To find the biaxial strain in the (0001) plane at which WS2 (P6_3/mmc) has a density of 8.15 g/cm³ (within 0.03 g/cm³), I did a series of LDA runs with Quantum ESPRESSO. I should mention that I'm limited to -2.4, -1.2, 0, +1.2 and +2.4 %, and runs at any other setting aren't possible.

I started at 0 %, which gave 8.00 g/cm³. So far the value had come out too low. As stretching a crystal usually lowers its density, the sensible next step was -2.4 %, and that run gave 8.32 g/cm³. Fitting a straight line to the last two runs points to about -1.1 %. The run at -1.2 %, as close to that as the settings allow, gave 8.16 g/cm³. That falls within the tolerance, so no further runs were needed.